The task is to find the strain along [001] under uniaxial stress at which BaSnO3 (cubic perovskite) has a minimum direct gap of 1.36 eV, to within 0.01 eV. The calculations use PBEsol in VASP 6.6.1. Calculations are available only at the following settings: -1, -0.5, 0, +0.5 and +1 %.

At 0 %, the starting point, the result is 1.31 eV. This is too low, and with only one run it is not yet clear which way to go. A second run is therefore made at +0.5 %, giving 1.28 eV. The last two results, joined by a straight line, reach the target at about -0.83 %. Taking the nearest available setting, -1 %, gives 1.37 eV. This is close enough to 1.36 eV to stop, after three runs in total.